### Search among crystals that contain indium for a target maximum zone-centre phonon frequency without LO shift

We searched 14 crystals that contain indium for one with a maximum zone-centre phonon frequency without LO shift of 386.88 cm⁻¹ (within 20.00 cm⁻¹). Candidates were calculated one after another with PBE in SIESTA. The mean nearest-neighbour distance of each candidate was already known from earlier calculations and is listed below.

```
candidate           mean nearest-neighbour distance (Å)
KInTe2 (I4/mcm)                                    3.09
NbInO4 (Cmmm)                                      2.02
InNi2Sb (Heusler)                                  2.78
InCd2P (Cmcm)                                      2.79
InAs (wurtzite)                                    2.69
In3AsP2 (P3m1)                                     2.61
Ga3InSb2As2 (Amm2)                                 2.61
InN (zinc blende)                                  2.20
Al2In (CdI2 type)                                  2.93
InP (wurtzite)                                     2.59
InBP2 (R-3m)                                       2.39
ScIn3O6 (R3)                                       2.14
InAg6Sn (P4/mmm)                                   3.01
InCd2O (Cmcm)                                      2.55
```

The choice followed earlier results for crystals that contain indium, in which a larger mean nearest-neighbour distance was mostly accompanied by a lower maximum zone-centre phonon frequency without LO shift.

A first calculation for KInTe2 gave 182.33 cm⁻¹.

This was too low, so a crystal with a smaller mean nearest-neighbour distance came next: InAs, whose mean nearest-neighbour distance is 2.69 Å. It gave 205.64 cm⁻¹.

Since the result was too low, we chose InN, with a smaller mean nearest-neighbour distance (2.20 Å). Its result was 432.68 cm⁻¹.

Joining the last two results by a straight line gave a mean nearest-neighbour distance of about 2.30 Å. We took InBP2, the nearest remaining candidate at 2.39 Å, and got 395.59 cm⁻¹.

This crystal met 386.88 cm⁻¹, which ended the search after four runs.